The task is to find which of 15 crystals of four elements has a longitudinal speed of sound of 4.544 km/s, within 0.200 km/s. The longitudinal speed of sound is calculated for one candidate at a time, with PET-MAD-S 1.6 in UPET 0.3.1.

The table below gives the mean atomic mass of each candidate, which is already known.

| candidate | mean atomic mass (u) |
|---|---|
| TiAlCuW (F-43m) | 81 |
| LaLuV2O8 (I-4m2) | 45 |
| Al3GaInSb5 (R3m) | 87 |
| Cd5Te2Se2S (R3m) | 101 |
| Zn5HgTe5S (P3m1) | 100 |
| ScAl4InN6 (C2/m) | 29 |
| HfCdMoO6 (P312) | 54 |
| TiRe3Te4S4 (R3m) | 104 |
| Y2MgAg2Sn (P3m1) | 89 |
| NaScW2O8 (I-4) | 47 |
| Al5InSbAs5 (Pm) | 62 |
| Mg3ZnTe3Se (R3m) | 75 |
| Ti2NbMoC4 (P2/m) | 42 |
| Li2MoGeS6 (R-3) | 37 |
| CaAl4PbS8 (P422) | 44 |

Among crystals of four elements, a higher mean atomic mass has mostly gone together with a lower longitudinal speed of sound in earlier results. This trend, which we apply only within crystals of four elements, guides our choice.

1. LaLuV2O8 is calculated first, and its longitudinal speed of sound is 5.597 km/s.
2. Since the result is above the target, we turn to a crystal with a higher mean atomic mass, namely Al5InSbAs5 (62 u). It gives 5.080 km/s.
3. The linear estimate from the last two results is a mean atomic mass of roughly 80 u. Among those left, TiAlCuW, at 81 u, is nearest, and its calculation gives 4.666 km/s.

We have therefore found the crystal in question and can stop here.